Sought here is a crystal among 14 crystals of space group Cm that contain selenium with a density of 5.3 g/cm³, within 0.2 g/cm³. Values come from GFN1-xTB in tblite, one candidate at a time. Each candidate's mean atomic mass is known in advance and listed below.

<table>
<tr><th>candidate</th><th>mean atomic mass (u)</th></tr>
<tr><td>TiSeS</td><td>52.97</td></tr>
<tr><td>Be2TeSe</td><td>56.15</td></tr>
<tr><td>ZrSeS</td><td>67.42</td></tr>
<tr><td>W4SeS7</td><td>86.56</td></tr>
<tr><td>W3MoSe5S3</td><td>94.88</td></tr>
<tr><td>Be6Te5Se</td><td>64.25</td></tr>
<tr><td>W4Se5S3</td><td>102.20</td></tr>
<tr><td>WMoSe2S2</td><td>83.64</td></tr>
<tr><td>W3SeS5</td><td>87.87</td></tr>
<tr><td>W3MoSe3S5</td><td>87.06</td></tr>
<tr><td>W3MoSe4S4</td><td>90.97</td></tr>
<tr><td>W2MoSe3S3</td><td>88.52</td></tr>
<tr><td>Nb5TeSeS2</td><td>81.69</td></tr>
<tr><td>NbW3SeS7</td><td>78.98</td></tr>
</table>

Among crystals of space group Cm that contain selenium, earlier results show that a higher mean atomic mass mostly goes with a higher density, and the choice follows this. With W3MoSe3S5 as the starting point, the result is 8.1 g/cm³. Above target, so the search moves to a lower mean atomic mass: Be6Te5Se at 64.25 u gives 5.2 g/cm³. This crystal is the one sought, matching 5.3 g/cm³. The search ends after two runs.